This report tracks a search among 12 crystals that contain nitrogen for a density of 8.731 g/cm³ within 0.200 g/cm³, using PBEsol in VASP 6.6.1, one candidate per run.

The mean atomic mass is available for all candidates:

```
candidate      structure  mean atomic mass (u)
AlIn6As2N5           R3m                    67
NbMoN               P3m1                    68
VWN               P4/nmm                    83
HfTi3NbN5           I4mm                    49
Sc4GaInBi2N8        Cmmm                    56
La2Sc8AlInN12       C2/m                    39
ZrHfN2             P-3m1                    74
Ga5C3N            P6_3mc                    44
BeReN2          P6_3/mmc                    56
Al2GaInN4          P-6m2                    37
VPbN2               R-3m                    72
Cr3AlN             Pm-3m                    39
```

In earlier results for crystals that contain nitrogen, the density is mostly higher where the mean atomic mass is higher. This is used to pick candidates.

1. The first candidate is ZrHfN2, with a density of 10.685 g/cm³.
2. Too high. We move to a lower mean atomic mass and take AlIn6As2N5 (67 u), which gives 6.260 g/cm³.
3. A straight line through the last two results meets the target at a mean atomic mass of about 71 u, so we calculate VPbN2, the nearest remaining at 72 u, and get 9.481 g/cm³.
4. A straight line through the last two results puts the target at a mean atomic mass of about 71 u. Of the remaining candidates, NbMoN comes nearest (68 u) and gives 8.791 g/cm³.

With the target, 8.731 g/cm³, met, this is the crystal sought. The search ends after four runs.